## Search for a target band gap among crystals of two elements

Using r2SCANh in the unnamed code, the band gap is calculated for candidates from a set of 12 crystals of two elements, one after another, until one reaches 4.65 eV within 0.20 eV.

The mean atomic mass of each candidate is already known and is listed in the table below.

| candidate | structure | mean atomic mass (u) |
|---|---|---|
| AgBr | rock salt | 93.9 |
| InN | zinc blende | 64.4 |
| MgS | zinc blende | 28.2 |
| MgS | wurtzite | 28.2 |
| GaP | zinc blende | 50.3 |
| NaCl | rock salt | 29.2 |
| MgI2 | fluorite | 92.7 |
| MgS | rock salt | 28.2 |
| ZnS | zinc blende | 48.7 |
| NaCl | CsCl type | 29.2 |
| CdSe | zinc blende | 95.7 |
| BaS | CsCl type | 84.7 |

In earlier results for crystals of two elements, those with a higher mean atomic mass mostly had a smaller band gap. The search relies on this trend when choosing candidates.

The first candidate is InN, whose band gap comes out as 0.40 eV. The result lies below the target, so the search turns to MgS (zinc blende), whose mean atomic mass of 28.2 u is lower. Its calculated value is 4.72 eV. This crystal meets the target of 4.65 eV within the tolerance, and the search ends after two runs.